**Searching crystals of space group P3m1 for a given bulk modulus**

Here's a search through 11 crystals of space group P3m1 for a bulk modulus of 170.95 GPa (tolerance 5.00 GPa). Each bulk modulus is a GFN1-xTB calculation in tblite 0.8.0, done one candidate at a time. The table below lists the mean nearest-neighbour distance of each candidate, as known from earlier calculations.

```
candidate   mean nearest-neighbour distance (Å)
Al2InP3                                    2.42
SiGeSn2                                    2.58
WMoSeS3                                    2.45
Al2GaIn3P6                                 2.47
Al3BAs2P2                                  2.26
NbSi3C4                                    1.94
Al4Ga2As5P                                 2.42
TaSi5C6                                    1.94
W2Mo2TeSe7                                 2.56
Si3Ge3Sn2                                  2.50
Al6SbP5                                    2.40
```

For crystals of space group P3m1, earlier results suggest that those with a larger mean nearest-neighbour distance mostly have a lower bulk modulus. That helps narrow down which candidate to try.

First up: Al3BAs2P2, with a bulk modulus of 82.02 GPa. Too low. Moving to a smaller mean nearest-neighbour distance, the next candidate is NbSi3C4 (1.94 Å), which gives 171.50 GPa. This one meets the target of 170.95 GPa, so the search ends here after two runs.